## Finding the strain along [1-100] under uniaxial stress that gives BN (P6_3/mmc) a target density

For BN (P6_3/mmc), we search for the strain along [1-100] under uniaxial stress that gives a density of 2.24 g/cm³ within 0.01 g/cm³, using rev-vdW-DF2 in Quantum ESPRESSO 7.5. The data set contains runs at -3, -1.5, 0, +1.5 and +3 % only.

Starting at 0 %, the calculation gives 2.29 g/cm³. Because the value is too high and stretching a crystal usually lowers its density, the search chooses +1.5 % next. That run returns 2.26 g/cm³. A straight line through the two latest runs hits the target at roughly +2.5 %. At +3 %, the nearest available setting, the result is 2.23 g/cm³. The target, 2.24 g/cm³, is reached within the tolerance, and the search stops.